### Share of In replaced by Ga as a control on the density of KIn3 (Fm-3m)

For KIn3 (Fm-3m), we search for the share of In replaced by Ga that yields a density of 4.8 g/cm³ within 0.1 g/cm³, running PBEsol calculations in GPAW. Runs are available at 0, 33.3, 66.7 and 100 % and at no other settings.

The search starts at 0 %, where the result is 5.8 g/cm³.
With the first run at the edge of the range and its value too high, every remaining candidate lies on one side. The search turns to 33.3 % and obtains 5.5 g/cm³.
Still short of the target after a step in the right direction, the search proceeds to 66.7 % and finds 5.2 g/cm³.
We continue in the same direction to 100 %, since the last step did not go far enough. It gives 4.8 g/cm³.
This meets the target of 4.8 g/cm³ within the tolerance, so no further runs are needed.